The question here is at which strain along [001] under uniaxial stress the uniaxial stress of ZrHfPb2O6 (Pmm2) reaches 0.538 GPa, within 0.100 GPa, and we answer it with CHGNet 0.3.0 calculations in the chgnet package. The settings open to us are -1.6, -0.8, +0.8 and +1.6 %, and no runs are possible in between.

Starting from −0.8 %, the result is −0.921 GPa. Our current value is too low. Physics points the way here: more stretching needs more tensile stress. Following that, we moved to +1.6 % and obtained 0.934 GPa.

The linear estimate from the last two runs is about +1.09 %. The closest setting we can use is +0.8 %, which yields 0.571 GPa. The result is within the tolerance, which completes the search after three runs.